In this example, the biaxial strain in the (001) plane is sought at which the density of BaSrZrTiO6 (F-43m) reaches 5.89 g/cm³, within 0.01 g/cm³. The question is answered by calculations with PBEsol in VASP. The choice of settings is limited, since a run can be set up only at -2.4, -1.6, -0.8 and 0 %.

The search is started at 0 %, where 5.75 g/cm³ is obtained.

The result obtained so far is too low. This can be corrected by using the fact that stretching a crystal usually lowers its density. On that basis -1.6 % is chosen, giving 5.89 g/cm³.

The result is close enough to the target, 5.89 g/cm³, and no further runs are needed. In total, two runs were made.